### Finding the share of Al replaced by Ga that gives Al2O3 (C2/m) a chosen effective electron mass

This section describes a search for the share of Al replaced by Ga that brings the effective electron mass of Al2O3 (C2/m) to 0.384 mₑ, within a tolerance of 0.007 mₑ. All runs used GLLB-SC in GPAW 26.7.0. Before these calculations, the structures were relaxed with a different method, PBEsol. Only the settings 0, 25, 50, 75 and 100 % are accessible in these calculations.

Starting at 75 %, we obtain 0.334 mₑ. This lies below the target. To learn in which direction the value changes, a second run was made at 50 %, giving 0.385 mₑ. The value at 50 %, 0.385 mₑ, is within the tolerance of the target, so the search stops here after two runs.